The task is to find the pressure at which YNbO4 (Cmmm) has an effective hole mass of 2.24 mₑ, to within 0.01 mₑ. The calculations use PBE in VASP 6.6.1. Only 0, 2.5, 5 and 7.5 GPa can be chosen as settings for a run.

We begin with 2.5 GPa, which gives 2.28 mₑ. The value is above the target, but one run does not show the direction. So we try 7.5 GPa, which gives 2.24 mₑ. This matches the target of 2.24 mₑ within the tolerance, so the search stops after two runs.